Matching a required shear modulus within a set of crystals that contain oxygen

From 11 crystals that contain oxygen, a crystal is to be identified whose shear modulus is 44.29 GPa, within 2.00 GPa. The shear modulus is obtained one candidate at a time from r2SCAN calculations in the unnamed code.

The table below lists the formation energy of each candidate, as obtained in earlier calculations.

```
candidate	structure	formation energy (eV/atom)
ScWO4	Cmmm	-2.848
LuWO4	Cmmm	-2.820
GdSiO	R-3m	-2.294
CdSbO3	R3	-1.344
CdBiO3	R3	-1.150
BaGeO3	cubic perovskite	-2.307
Cd2BiSbO6	R3	-1.393
Y2CuO4	I4/mmm	-2.958
CeO2	fluorite	-3.717
LaWO4	Cmmm	-2.685
Zn2CdO3	Cmc2_1	-1.482
```

Among crystals that contain oxygen, the shear modulus has in earlier results mostly fallen as the formation energy rises, and the search is guided accordingly.

The first candidate is ScWO4, whose shear modulus comes out as 93.70 GPa.

Since the value is too high, a candidate with a higher formation energy is chosen, namely Cd2BiSbO6 (−1.393 eV/atom). The calculation gives 43.07 GPa.

At 43.07 GPa, the result for Cd2BiSbO6 meets the target of 44.29 GPa, and the search is complete after two runs.